**Selecting among germanium-doped crystals by substitution energy**

The task is to find, among 9 germanium-doped crystals, a crystal whose substitution energy is 2.4 eV within 0.2 eV. Each candidate is calculated in turn with PBE, using VASP.

Before the search, the distance to the site's neighbours of each candidate is known from previous calculations, as listed below.

<table>
<tr><th>candidate</th><th>crystal structure</th><th>defect</th><th>mean distance to neighbours (Å)</th></tr>
<tr><td>Cu2ZnSnSe4</td><td>I-42m</td><td>Ge-doped, cell of 32 atoms</td><td>2.478</td></tr>
<tr><td>Si3N4</td><td>I-43d</td><td>Ge-doped, cell of 28 atoms</td><td>1.857</td></tr>
<tr><td>Al3GaIn2N6</td><td>P3m1</td><td>Ge-doped, cell of 36 atoms</td><td>1.953</td></tr>
<tr><td>LaCu2Si2</td><td>I4/mmm</td><td>Ge-doped, cell of 25 atoms</td><td>2.514</td></tr>
<tr><td>Ta3Al5</td><td>P4/mmm</td><td>Ge-doped, cell of 32 atoms</td><td>2.864</td></tr>
<tr><td>Cu3BiS3</td><td>P2_12_12_1</td><td>Ge-doped, cell of 28 atoms</td><td>2.448</td></tr>
<tr><td>LaAlO3</td><td>I4/mcm</td><td>Ge-doped, cell of 40 atoms</td><td>1.912</td></tr>
<tr><td>AlP</td><td>Imm2</td><td>Ge-doped, +0.8% biaxial strain in the (110) plane, cell of 32 atoms</td><td>2.460</td></tr>
<tr><td>Ba3SrNb2O9</td><td>P-3m1</td><td>Ge-doped, cell of 30 atoms</td><td>1.868</td></tr>
</table>

Earlier results for germanium-doped crystals show that those with a larger distance to the site's neighbours mostly have a lower substitution energy. This guides the choice of the next candidate. First comes Ge-doped Al3GaIn2N6, whose substitution energy is 3.3 eV. Too high, so we move to a larger distance to the site's neighbours. For Ge-doped AlP, with 2.460 Å, the result is 2.4 eV. Its value matches the target of 2.4 eV within the tolerance, so this is the crystal we were looking for.